The question is which of 11 films that contain aluminium has a surface energy of 1.523 J/m², within 0.070 J/m². The surface energy is calculated for one candidate at a time with PET-OMat-S+D3(BJ) in UPET. For each candidate, the table below gives the mean nearest-neighbour distance obtained in previous calculations.

| candidate | crystal structure | film | mean nearest-neighbour distance (Å) |
|---|---|---|---|
| Al2GaN3(11-20) | P3m1 | 7.8 Å | 1.86 |
| Al2GaSbAs2(11-20) | P3m1 | 6.2 Å | 2.49 |
| AlGaPN(11-20) | P3m1 | 7.0 Å | 1.97 |
| Al5As2P3(11-20) | R3m | 5.9 Å | 2.37 |
| AlInSe3(11-20) | R3c | 10.0 Å | 2.49 |
| AlIn4Sb3As2(11-20) | R3m | 6.8 Å | 2.68 |
| Al6SbAs5(10-10) | P31m | 12.2 Å | 2.46 |
| AlInP2(100) | P-4m2 | 14.0 Å | 2.42 |
| AlN(10-10) | P6_3/mmc | 14.3 Å | 1.89 |
| AlGa2In2P5(11-20) | R3m | 4.0 Å | 2.37 |
| Al2GaInS6(010) | Cm | 3.7 Å | 2.24 |

The selection relies on a trend found earlier for films that contain aluminium: a larger mean nearest-neighbour distance mostly accompanies a lower surface energy.

Starting with AlInSe3(11-20), one obtains 0.469 J/m². The result falls short of the target. The next candidate is therefore AlGaPN(11-20), whose mean nearest-neighbour distance is smaller at 1.97 Å. Its result is 0.698 J/m². This is too low, so a crystal with a smaller mean nearest-neighbour distance is taken next: Al2GaN3(11-20), with a mean nearest-neighbour distance of 1.86 Å. It gives 2.534 J/m². Joining the two most recent results by a straight line indicates a mean nearest-neighbour distance of about 1.92 Å. Among those left, AlN(10-10) (1.89 Å) lies nearest and gives 2.331 J/m². The four runs made did not yield the wanted crystal. Its mean nearest-neighbour distance is expected to lie between 1.89 Å and 1.97 Å, an estimate based on the results so far and on the rule that directed the search. Every untried candidate lies outside this interval. The closest value obtained was 2.331 J/m², for AlN(10-10).